### The minimum direct gap of crystals of space group R3: looking for a match

Which of 10 crystals of space group R3 has a minimum direct gap of 5.95 eV, within 0.10 eV? We calculate the minimum direct gap with PBE0 in VASP, one candidate at a time. For the geometry, we relied on structures that had already been relaxed with PBEsol.

The following table gives the known mean atomic mass for every candidate.

```
candidate   mean atomic mass (u)
ScGa3O6                    35.01
La3ScO6                    55.77
Ga2InBiO6                  55.92
Sc2AlBiO6                  42.19
ZrTiZn2O6                  36.58
Cd2GeSnO6                  51.22
YSc2AlO6                   30.18
ScAlGa2Se6                 68.52
TiFe2PbO6                  46.28
ScAlIn2O6                  39.76
```

We can use what earlier results tell us about crystals of space group R3. In these, the ones with a higher mean atomic mass mostly have a smaller minimum direct gap, and this steers the search.

Starting with Cd2GeSnO6, we find a minimum direct gap of 3.23 eV. Too low. The next candidate should have a lower mean atomic mass, so we pick YSc2AlO6, with 30.18 u, and get 7.12 eV. From a straight line through the previous two results, the target should sit at a mean atomic mass near 36.51 u. The best match left is ZrTiZn2O6, whose mean atomic mass is 36.58 u, and it gives 5.25 eV. A linear estimate from the last two results suggests a mean atomic mass of roughly 34.18 u. ScGa3O6, with 35.01 u, is the nearest candidate left, and its result is 5.86 eV. ScGa3O6 comes out at 5.86 eV, which meets the target, so we can stop here after four runs.